The task was to determine the biaxial strain in the (010) plane that brings the volume per atom of Ba2TaBiO6 (C2/m) to 16.040 Å³ within 0.050 Å³. I used PBEsol in VASP for this. The calculations can only be carried out at -3, -1.5, 0, +1.5 and +3 %, so the answer is limited to these settings.

The starting point was −3 %, where the result was 15.010 Å³.

It is known that stretching a crystal usually gives it more volume. As the value was too low, the next run used 0 %, and the result was 15.534 Å³.

A linear estimate from the last two runs places the target at about +2.9 %. I ran the nearest available setting, +3 %, and obtained 16.074 Å³.

As this is within the tolerance, no further runs were needed. The search took three runs in total.